I want to know at which share of Br replaced by I the lattice parameter c of BiBrO (Pnma) comes to 10.3500 Å, within 0.0500 Å. To find out, I run r2SCAN calculations in the unnamed plane-wave code. I can only run the calculation at the following settings: 0, 25, 50, 75 and 100 %.

At 25 % the calculation gives 9.5230 Å. This falls short of the target. To learn which way the value moves, I need a second run, and at 75 % I get 10.0378 Å. Going in the same direction, I try 100 % next, since the last step did not go far enough. It gives 10.3320 Å. That meets the tolerance, and the search is complete.